The question is at which biaxial strain in the (0001) plane the mean nearest-neighbour distance of Ga2Ge3Te6 (R3m) reaches 2.79 Å, within 0.01 Å. Calculations with rev-vdW-DF2 in VASP provide the answer. Only the settings -2, -1, 0, +1 and +2 % can be examined, as the runs are restricted to these values.

At 0 %, the initial run yields 2.82 Å. It is known that stretching a crystal usually moves its atoms apart. As the result so far was too high, the search continued with −2 %, yielding 2.79 Å. This lies within the tolerance, and the search ended there.